**Search over biaxial strain in the (100) plane for a prescribed volume per atom of TiMo3N4 (P2/m)**

Using VASP 6.6.1 with r2SCAN, we determined which biaxial strain in the (100) plane brings the volume per atom of TiMo3N4 (P2/m) to 9.718 Å³, allowing a deviation of 0.010 Å³. Runs are available at -2.4, -1.6, -0.8 and 0 % and at no other settings.

The first run, at −2.4 %, gives 9.624 Å³. The current value is too low. As stretching a crystal usually gives it more volume, the appropriate next setting is −1.6 %, and this yields 9.714 Å³. This lies within the tolerance, and the search ends here.